# Finding the strain along [010] under uniaxial stress that gives AlIn5As6 (Cm) a wanted volume per atom

The question is which strain along [010] under uniaxial stress gives AlIn5As6 (Cm) a volume per atom of 27.48 Å³, allowing a deviation of 0.02 Å³. I answer it with VASP, at the PBEsol level. For this question I am restricted to runs at -2, -1, 0, +1 and +2 %.

Beginning with 0 %, I get 27.27 Å³.

With the value too low at this point, I use the fact that stretching a crystal usually gives it more volume. Accordingly I run +1 % next, which gives 27.38 Å³.

A linear estimate from the last two runs puts the target near +1.9 %. I run at +2 %, the closest available setting, and get 27.49 Å³.

With this value inside the tolerance, the search is complete after three runs.